Target: density of Ga4PN3 (P-43m) equal to 5.320 g/cm³ (tolerance 0.020 g/cm³). Varied: biaxial strain in the (111) plane. Method: PET-OMAD-S, UPET 0.3.1. Calculations are available only at -2, -1, 0, +1 and +2 %.

A first calculation at 0 % gives 5.476 g/cm³. +1 % is chosen next. The value so far is too high, and stretching a crystal usually lowers its density. The run with +1 % gives 5.396 g/cm³. A linear estimate based on the last two runs gives +1.9 %. The closest available setting is +2 %. It yields 5.318 g/cm³. The result matches 5.320 g/cm³ within the tolerance. The search ends after three runs.